Here is how I searched 8 tantalum vacancies for a defect formation energy of 1.52 eV, to within 0.10 eV. Each candidate was calculated separately with PET-OMAD-S in UPET 0.3.1.

Earlier calculations give the maximum shift of a host atom for each candidate, as follows:

| candidate | crystal structure | defect | max. shift of a host atom (Å) |
|---|---|---|---|
| Ta2Si | I4/mcm | Ta vacancy, cell of 23 atoms | 0.188 |
| TiTaC | Imma | Ta vacancy, cell of 23 atoms | 0.105 |
| Ta2NbC3 | P-6m2 | Ta vacancy (site 1 of 3), cell of 35 atoms | 0.095 |
| TaVC2 | R-3m | Ta vacancy, cell of 27 atoms | 0.122 |
| Sc5Ta5Ge6 | Pm | Ta vacancy (site 1 of 4), cell of 31 atoms | 0.162 |
| TaWC | P3m1 | Ta vacancy, cell of 26 atoms | 0.049 |
| TaRuN | P4/nmm | Ta vacancy, cell of 23 atoms | 0.243 |
| HfTaSi2 | R-3m | Ta vacancy, cell of 27 atoms | 0.369 |

From what we already know about tantalum vacancies, a lower defect formation energy usually comes with a larger maximum shift of a host atom. That guided the next pick.

1. For the Ta vacancy in Sc5Ta5Ge6, my first calculation, I got 1.81 eV.
2. The result exceeded the target, and a candidate with a larger maximum shift of a host atom was chosen, the Ta vacancy in Ta2Si at 0.188 Å. This gave 2.10 eV.
3. The Ta vacancy in Ta2Si moved the result away from the target despite its maximum shift of a host atom, which shows that maximum shift of a host atom isn't the whole story. The search went on from there. Since that's too high, we look for a larger maximum shift of a host atom. For the Ta vacancy in TaRuN the maximum shift of a host atom is 0.243 Å, and the result is 1.87 eV.
4. Too high. Next I took the Ta vacancy in HfTaSi2, whose maximum shift of a host atom is larger (0.369 Å), and got 1.51 eV.

That makes this the crystal I was after, matching 1.52 eV closely enough.